We want to know at which strain along [100] under uniaxial stress the volume per atom of Si2SnO6 (C2) comes to 13.91 Å³, allowing a deviation of 0.02 Å³. Calculations with PBEsol in the unnamed plane-wave code give the answer. The set of allowed settings is limited to -3, -1.5, 0, +1.5 and +3 %.

At 0 %, the first run gives a value of 14.12 Å³. At this point the value is too high. It is known that stretching a crystal usually gives it more volume, so the search moves to −1.5 %. The result there is 14.02 Å³. A linear estimate from the last two runs puts the target near −3.1 %. The nearest setting we can use is −3 %. It gives 13.92 Å³. Since this is close enough to 13.91 Å³, the search is complete.